This memo sets out a search for the biaxial strain in the (0001) plane giving ZnS (R3m) a mean nearest-neighbour distance of 2.323 Å within 0.001 Å, using r2SCAN calculations in the unnamed plane-wave code. For this study, calculations are possible at -0.8, 0, +0.8 and +1.6 % and at no other setting.

At +0.8 % the result is 2.340 Å. It is known that stretching a crystal usually moves its atoms apart. As the present value is too high, the next run uses 0 %, which returns 2.334 Å.

A straight line through the last two runs reaches the target at about −1.47 %. The nearest available setting is −0.8 %, which gives 2.323 Å. That is close enough to the target, and the search stops at this point.